For Mg3ZnO4 (Pm-3m), we look for the share of Mg replaced by Sn that gives a volume per atom of 11.480 Å³ within 0.300 Å³. Each run is a calculation with PBEsol in GPAW 26.7.0. Runs are available at 0, 33.3, 66.7 and 100 % and at no other settings.

We begin at 100 % and obtain 14.583 Å³. An initial value above the target, obtained at the limit of the range, left settings on only one side to try. Next was 66.7 %: 13.211 Å³. The last two runs suggest, by a linear estimate, a setting of about 25 %. The closest one available is 33.3 %, and it yields 11.568 Å³. With this value the target of 11.480 Å³ is met within the tolerance, and the search is finished.

All of the runs discussed so far are collected in the following table, in the order of execution.

\begin{tabular}{lr}
\hline
share replaced (\%) & volume per atom (Å³) \\
\hline
100 & 14.583 \\
66.7 & 13.211 \\
33.3 & 11.568 \\
\hline
\end{tabular}